For TiCu3O4 (P2/m) we set out to find the pressure at which its density reaches 5.712 g/cm³, within 0.010 g/cm³, by calculation with PBEsol in VASP 6.6.1. Only the settings 0, 1.5, 3 and 4.5 GPa were available for runs, and no values between them have been computed.

The search opened with a run at 0 GPa, which gave 5.559 g/cm³. The value obtained so far was too low, and since pressure raises the density, the search moved to 3 GPa, which gave 5.708 g/cm³. This brought the search to an end after two runs: the setting 3 GPa gives 5.708 g/cm³, as close to 5.712 g/cm³ as required.